**Pressure required for a target lattice parameter a in SiC (zinc blende)**

The pressure that brings the lattice parameter a of SiC (zinc blende) to 4.3482 Å ± 0.0060 Å is sought, using PBE in ABINIT. Only the following settings are available for runs: 0, 5, 10 and 20 GPa.

Run 1 is at 0 GPa: 4.3768 Å. The value is too high. Since pressure usually shortens the lattice parameters, the next run uses 10 GPa, which gives 4.3141 Å.

A straight-line estimate gives about 4.6 GPa. The nearest setting, 5 GPa, yields 4.3440 Å. The result lies within the tolerance, and no further runs are needed.